# Finding the strain along [100] under uniaxial stress that gives ZrTi3Si8 (Amm2) the wanted volume per atom

At which strain along [100] under uniaxial stress does the volume per atom of ZrTi3Si8 (Amm2) reach 14.74 Å³, within 0.01 Å³? I ran r2SCAN calculations in the unnamed plane-wave code to find out. The runs are limited to the following settings: -1.5, -0.75, 0, +0.75 and +1.5 %.

Starting at 0 % gives 14.85 Å³. The value so far is too high. Since stretching a crystal usually gives it more volume, the next run goes to −0.75 %, which gives 14.79 Å³. The last two runs, joined by a straight line, hit the target at roughly −1.37 %. −1.5 % is the nearest setting I can use, and it gives 14.74 Å³. So −1.5 % it is, with 14.74 Å³, close enough to 14.74 Å³. That took three runs.